**Finding the biaxial strain in the (010) plane that gives Si3Ge (Pmn2_1) the maximum zone-centre phonon frequency without LO shift we want**

You wanted to know at which biaxial strain in the (010) plane Si3Ge (Pmn2_1) has a maximum zone-centre phonon frequency without LO shift of 471.9 cm⁻¹, to within 2.0 cm⁻¹. I ran PBEsol in GPAW at several settings to find out. Keep in mind that the calculations can only be done at -1.5, 0, +1.5 and +3 %.

The first run, at 0 %, gave 494.0 cm⁻¹. Too high, but with only one run I couldn't tell which way to move. A second run at +1.5 % gave 483.2 cm⁻¹. Going by a straight line through the last two points, about +3.1 % should hit the target. The nearest setting, +3 %, gave 472.3 cm⁻¹. With that, the target of 471.9 cm⁻¹ is met within the tolerance, and the search is done.

The table that follows lists the same runs again, in the order in which they were made.

| strain (%) | max. phonon at Γ, no LO shift (cm⁻¹) |
|---|---|
| 0 | 494.0 |
| 1.5 | 483.2 |
| 3 | 472.3 |